For RbAgAu6S4 (Cm), the question is which strain along [010] under uniaxial stress gives a minimum direct gap of 1.08 eV, to within 0.01 eV. It is answered with PBE calculations in VASP. Runs can be performed only at -2, -1, 0, +1 and +2 %.

The first run, at -2 %, gives 1.14 eV.
Too high at the first, end-of-range setting. That leaves settings on one side only. The next, -1 %, gives 1.08 eV.
That is close enough to 1.08 eV, and the search finishes here.